### Finding the pressure that gives a target volume per atom for NbWMoSi6 (Imm2)

The aim is the pressure at which NbWMoSi6 (Imm2) has a volume per atom of 13.3 Å³ (tolerance 0.1 Å³). Runs were done with r2SCAN in GPAW 26.7.0. Only 0, 2, 4 and 8 GPa can be run, and nothing in between.

A first run at 0 GPa yields 13.8 Å³. The value so far is too high. Since pressure lowers the volume per atom, the next setting to try is 2 GPa, which gives 13.7 Å³. A straight-line estimate through the last two runs gives about 10.0 GPa. Running the nearest setting, 8 GPa, yields 13.3 Å³. The target was 13.3 Å³, and this result is within the tolerance, which ends the search.

For reference, here are the runs in the sequence they were done.

```
pressure (GPa)  volume per atom (Å³)
0                               13.8
2                               13.7
8                               13.3
```